# Film height of SnSeS (single layer) as a function of biaxial strain in its plane

The question here is at which biaxial strain in its plane the film height of SnSeS (single layer) reaches 3.091 Å, within 0.005 Å. We answer it with calculations using PBEsol in GPAW. Results can be looked up for the settings -1.2, 0, +1.2 and +2.4 %, but not for any intermediate setting.

At 0 %, the first run gives 3.061 Å. Too low. Since one point says nothing about the direction, we make a second run at +1.2 %, which gives 3.029 Å. A straight line through the last two runs reaches the target at about −1.1 %. The nearest setting available is −1.2 %, which gives 3.091 Å. This is within the tolerance, so the search stops here.